## The pressure at which TiO2 (I4_1/amd) reaches a target mean nearest-neighbour distance

Target: a mean nearest-neighbour distance of 1.9463 Å for TiO2 (I4_1/amd), within 0.0010 Å, reached by adjusting the pressure. Method: PBE, in SIESTA. Calculations are available only at the following settings: 0, 2, 4 and 6 GPa.

Starting at 4 GPa, the result is 1.9371 Å.

Because pressure usually brings the atoms closer together, a result that is too low tells us which side to search next. The protocol takes 0 GPa and obtains 1.9483 Å.

The target lies between the results at 0 GPa and 4 GPa, so the next run is at 2 GPa, between the two. It gives 1.9426 Å.

No available setting meets the target. The neighbouring settings 0 GPa and 2 GPa give results on either side of 1.9463 Å, yet both fall outside the tolerance. Of the two, 0 GPa comes closest at 1.9483 Å, and linear interpolation places the target at about 0.7 GPa.